### Candidates among crystals of space group P4/mbm for a specified formation energy

Using LDA in SIESTA 5.4.2, I calculate the formation energy of one candidate at a time, looking among 12 crystals of space group P4/mbm for a value of −3.919 eV/atom within 0.100 eV/atom. Below, I list the known mean atomic mass of every candidate.

| candidate | mean atomic mass (u) |
|---|---|
| AgSbO3 | 55.5 |
| SrNbO3 | 45.7 |
| NaTaO3 | 50.4 |
| SrHfO3 | 62.8 |
| Sc2Ni2Sn | 65.2 |
| SrSnO3 | 50.9 |
| AgNbO3 | 49.8 |
| SrZrO3 | 45.4 |
| GaTlTeSe | 120.2 |
| Sr2NbRuO6 | 46.5 |
| Sr2ZrHfO6 | 54.1 |
| Y3Au2 | 132.1 |

Within crystals of space group P4/mbm, earlier results link a higher mean atomic mass to a higher formation energy in most cases. I let this steer the search.

My first run is for Y3Au2. The formation energy is −0.751 eV/atom. Above the target, so the next candidate should have a lower mean atomic mass. SrHfO3, at 62.8 u, gives −3.961 eV/atom. This crystal meets the target, which ends the search after two runs.